**Biaxial strain in the (010) plane needed to reach a target density in Ag2HgSiTeSe3 (Cm)**

For Ag2HgSiTeSe3 (Cm), the question is which biaxial strain in the (010) plane gives a density of 6.129 g/cm³, within 0.008 g/cm³. Calculations with r2SCAN, run in VASP, are used to answer it. Calculations are available only at the following settings: -1.5, -0.75, 0, +0.75 and +1.5 %.

Run one is made at 0 %. It gives 6.186 g/cm³.

Because stretching a crystal usually lowers its density, a result that is too high tells us which side to search on. The next run uses +0.75 % and gives 6.147 g/cm³.

The last step went the right way but not far enough, so the next run goes further, to +1.5 %. It gives 6.108 g/cm³.

For this case no setting is good enough. The target of 6.129 g/cm³ lies between the results for +0.75 % and +1.5 %, neighbours in the list of settings, and both miss it by more than the tolerance. +0.75 % comes closest, at 6.147 g/cm³, and a straight line through the two results meets the target at about +1.10 %.

The following table gathers the runs from the text above, kept in the order in which they were done.

| strain (%) | density (g/cm³) |
|---|---|
| 0 | 6.186 |
| 0.75 | 6.147 |
| 1.5 | 6.108 |